Search over pressure for a target lattice parameter c of Au2Bi (P6_3/mmc)

Calculations with PBEsol in VASP were used to find at which pressure the lattice parameter c of Au2Bi (P6_3/mmc) came to 5.721 Å, within 0.001 Å. The settings open to the runs were limited to 0, 0.5, 1 and 1.5 GPa.

A first run was made at 1 GPa, giving 5.727 Å. The value so far was too high. Since pressure usually shortens the lattice parameters, the next run used 1.5 GPa, which gave 5.721 Å. The result matched the target of 5.721 Å within the tolerance, and no further runs were made.